This section searches 11 films with (0001) faces for a work function of 3.7 eV within 0.1 eV, calculating one candidate after another with PBEsol in Quantum ESPRESSO 7.5.

Known mean nearest-neighbour distance of the candidates (earlier calculations):

| candidate | crystal structure | film | mean nearest-neighbour distance (Å) |
|---|---|---|---|
| BaPb3(0001) | R-3m | 22.9 Å | 3.36 |
| InMo3Se3(0001) | P6_3/m | 4.5 Å | 2.57 |
| W2Mo5(0001) | R-3m | 6.3 Å | 2.60 |
| Zr3Hf(0001) | P6_3/mmc | 5.1 Å | 2.91 |
| Co3Si(0001) | P6_3/mmc | 3.9 Å | 2.39 |
| Al(0001) | – | 7 Å, Al at the surface | 2.82 |
| Mg(0001) | hcp | 15.4 Å | 3.17 |
| LiAg(0001) | – | 10 Å, Ag at the surface | 2.67 |
| Sc2Se2O(0001) | – | 7 Å, Se at the surface | 2.39 |
| Ti3Pb(0001) | P6_3/mmc | 4.7 Å | 2.74 |
| IrRu2(0001) | CdI2 type | 6.6 Å | 2.64 |

For films with (0001) faces, earlier results indicate that the work function is mostly smaller where the mean nearest-neighbour distance is larger. The search uses this as a guide.

The first run, on BaPb3(0001), yields 3.2 eV. Since the value lies below the target, Mg(0001) is chosen for its smaller mean nearest-neighbour distance of 3.17 Å. It yields 3.7 eV. The target of 3.7 eV is met by Mg(0001), at 3.7 eV, after two runs.